From a set of 8 crystals that contain germanium, a crystal with a band gap of 1.0 eV, within 0.1 eV, is to be found by successive HSE06@PBE calculations with GPAW. Prior to these calculations, all structures were relaxed with r2SCAN. For every candidate, the mean atomic mass is already available and is listed below.

| candidate | structure | mean atomic mass (u) |
|---|---|---|
| ZnAg2GeS4 | I-42m | 60.25 |
| SiGe2SnO8 | P-1 | 35.00 |
| MgCdGePbO6 | R3 | 51.25 |
| GeSnC2 | Cm | 53.84 |
| MgGeN2 | Pna2_1 | 31.24 |
| Y3GeN3O2 | Fmm2 | 45.93 |
| SiGe2Sn | I-42d | 73.01 |
| ZrSi2GeO8 | Imm2 | 29.00 |

Earlier results for crystals that contain germanium show that a higher mean atomic mass mostly goes with a smaller band gap, and this trend is used to guide the choice of candidates. For MgGeN2, chosen as the starting candidate, the band gap is found to be 4.1 eV. Since this result is too high, a crystal with a higher mean atomic mass is selected next: SiGe2Sn, with 73.01 u, which gives 1.0 eV. This result is within the tolerance, so this crystal was identified as the one sought.